Target mean nearest-neighbour distance across crystals of space group Pm

Among 12 crystals of space group Pm, one with a mean nearest-neighbour distance of 2.75 Å, within 0.04 Å, is sought. Each candidate gets a separate PBEsol calculation in VASP 6.6.1. For guidance, the mean atomic mass of each candidate is given here.

```
candidate      mean atomic mass (u)
Si6GeSn4C                        61
Li4H8Br3ClO4                     19
HfSiGeSnO8                       44
AlAg                             67
Al5GaN6                          24
ZrTaPd2Si4                       75
TaNbAs2O8                        46
Si3Ge2SnC2                       47
CuAg5Ge2                         94
Cd5TeSe3S                        96
Cs2Mg2I3Br2Cl                    89
Y3Sc2B3N8                        31
```

In earlier results for crystals of space group Pm, those with a higher mean atomic mass mostly have a larger mean nearest-neighbour distance. The choice of candidate follows this trend.

The search starts with Si3Ge2SnC2, which gives 2.04 Å. The value falls short of the target, which points to a higher mean atomic mass. CuAg5Ge2, with 94 u, gives 2.75 Å. That matches the target of 2.75 Å, so this is the crystal sought. The search ends after two runs.